## Selecting a crystal by formation energy from crystals of space group R3m that contain oxygen

Candidates come from a set of 9 crystals of space group R3m that contain oxygen, and PBE+D3(BJ) calculations in VASP 6.6.1 give the formation energy of each in turn until one reaches −1.28 eV/atom, within 0.07 eV/atom. For each candidate, earlier calculations supply the mean nearest-neighbour distance, shown in the table that follows.

| candidate | mean nearest-neighbour distance (Å) |
|---|---|
| Bi2TeSeO | 2.76 |
| Sc2TeSeO | 2.47 |
| Sc2HgTe2O2 | 2.37 |
| ZnGeO3 | 1.93 |
| ZnSnO3 | 2.05 |
| YAlO3 | 2.07 |
| ZnSiO3 | 1.86 |
| As2Te2O | 2.61 |
| AlGaO3 | 1.86 |

For crystals of space group R3m that contain oxygen, earlier results indicate that the mean nearest-neighbour distance and the formation energy mostly rise together. The search therefore picks candidates by their mean nearest-neighbour distance.

1. The search begins with ZnSnO3. Its formation energy comes out at −1.45 eV/atom.
2. Since the value is too low, the next choice is YAlO3, with a larger mean nearest-neighbour distance of 2.07 Å. The calculation returns −2.71 eV/atom.
3. Contrary to the rule of thumb, YAlO3 lands further from the target, which shows that the mean nearest-neighbour distance is not the only factor. We continue. To bring the result up toward the target, we choose a larger mean nearest-neighbour distance: As2Te2O with 2.61 Å, giving −0.11 eV/atom.
4. Joining the last two results by a straight line gives a mean nearest-neighbour distance of roughly 2.37 Å. We take Sc2HgTe2O2 (2.37 Å), the nearest candidate left, and obtain −1.31 eV/atom.

That identifies the crystal in question, which ends the search after four runs.